Question: at which biaxial strain in the (0001) plane does the density of TiCo6Mo (P-6m2) come to 9.533 g/cm³, within 0.020 g/cm³? I answer it with r2SCAN calculations in VASP 6.6.1. Only -3, -2, -1 and 0 % can be computed, so I stay with those.

I start at 0 %. It gives 9.265 g/cm³. I need to correct a value that is too low. Given that stretching a crystal usually lowers its density, the setting to try is -2 %. It yields 9.534 g/cm³. That is within the tolerance, so I stop here. Between the runs, the exact target of 9.533 g/cm³ would lie at about -1.99 %.